We want the elastic constant C11 of BeSe (zinc blende) to come to 171 GPa, give or take 2 GPa, and we look for the pressure that does this. Each run is an LDA calculation in VASP. Keep in mind that runs are possible only at 0, 4, 8 and 12 GPa.

We begin with 0 GPa, which gives 137 GPa. With the first run at one end of the range giving too low a value, the search can only continue toward the other end. The next step is 8 GPa, which yields 170 GPa. This matches the target of 171 GPa within the tolerance, so the search stops after two runs.